## Search across crystals of four elements for a given band gap

The aim is to find, among 9 crystals of four elements, one with a band gap of 4.13 eV within 0.20 eV. Candidates are calculated one by one using HSE06 in the unnamed plane-wave code. Structural relaxation was carried out separately, using r2SCAN, before the properties were calculated. For all candidates, the mean atomic mass is available in advance:

```
candidate    structure  mean atomic mass (u)
Sc2AlInO6        P-6m2                  32.8
AlGaAg2S4          I-4                  55.1
BaNa2SiTe4       I-42m                  90.2
AgGePS             R3m                  60.9
BaCu2PbTe4        Imma                 122.8
MgCdSi2P4          I-4                  39.6
Sr2TaAlO6        Fm-3m                  47.9
GaIn4Sb3As2         Cm                 104.4
In2CdSiO6        P-6m2                  46.6
```

The choice of candidate is guided by earlier results for crystals of four elements: in these, the mean atomic mass and band gap mostly move in opposite directions, so a higher mean atomic mass points to a smaller band gap.

The first candidate is AlGaAg2S4, with a calculated band gap of 2.71 eV. Too low. The next choice is Sc2AlInO6, whose mean atomic mass of 32.8 u is lower, and it yields 4.06 eV. As this falls within the tolerance, the search ends with this crystal after two runs.